A scan over the biaxial strain in the (001) plane to reach a wanted maximum zone-centre phonon frequency without LO shift for LiInO2 (I4_1/amd)

This search asks which biaxial strain in the (001) plane gives LiInO2 (I4_1/amd) a maximum zone-centre phonon frequency without LO shift of 541.7 cm⁻¹, within 5.0 cm⁻¹. The calculations are done with PBEsol in VASP 6.6.1. Runs can be done at -3.6, -2.4, -1.2 and 0 %, but not at any setting in between or beyond.

The first run, at -3.6 %, gives 643.1 cm⁻¹. Starting at one end of the range gave a value above what we want. From here the search can only go one way, so we try -1.2 %. The result is 578.0 cm⁻¹.

From a straight line through the two latest results, the target should be reached at about +0.1 %. Running at 0 %, the nearest option, gives 543.6 cm⁻¹. This lies within the tolerance, and we stop here after three runs.

Here is the full list of runs, kept in the order in which we made them.

| strain (%) | max. phonon at Γ, no LO shift (cm⁻¹) |
|---|---|
| -3.6 | 643.1 |
| -1.2 | 578.0 |
| 0 | 543.6 |